For LaYRu4Sb4 (C2/m), the volume per atom depends on strain along [001] under uniaxial stress. Which value gives 21.74 Å³, within 0.01 Å³? PBE calculations in VASP decide. The choice of settings is fixed. Calculations can be done at -0.75, 0, +0.75 and +1.5 %, and at no other values.

First try: 0 %. This gives 21.78 Å³. Our value is too high. Because stretching a crystal usually gives it more volume, the search moves toward −0.75 %. That run gives 21.74 Å³. The result matches 21.74 Å³ within the tolerance. We stop here.